The search covers 12 crystals of space group R3, looking for a Debye temperature of 594.5 K give or take 20.0 K. Each candidate is calculated in turn, with MACE-MPA-0+D3(BJ) in MACE. Each candidate's mean atomic mass is known beforehand. The values are as follows.

| candidate | mean atomic mass (u) |
|---|---|
| AlGa2InO6 | 38 |
| Zn4SiGeSn2O12 | 40 |
| ScBi3O6 | 77 |
| Lu3YO6 | 71 |
| NaLiTa2O6 | 49 |
| TiPbBi2O6 | 77 |
| Si3Ge3N8 | 30 |
| GaBi3O6 | 79 |
| Lu3GaO6 | 69 |
| Mg2SiSnO6 | 29 |
| CsLiNb2O6 | 42 |
| YAl2GaO6 | 31 |

For crystals of space group R3, earlier results link a higher mean atomic mass with a lower Debye temperature in most cases. That trend steers the choice of candidate. ScBi3O6 is calculated first and gives 235.0 K. That is too low, so next comes a crystal with a lower mean atomic mass: Zn4SiGeSn2O12, at 40 u. It gives 583.4 K. This is the crystal that was looked for, so the search ends here.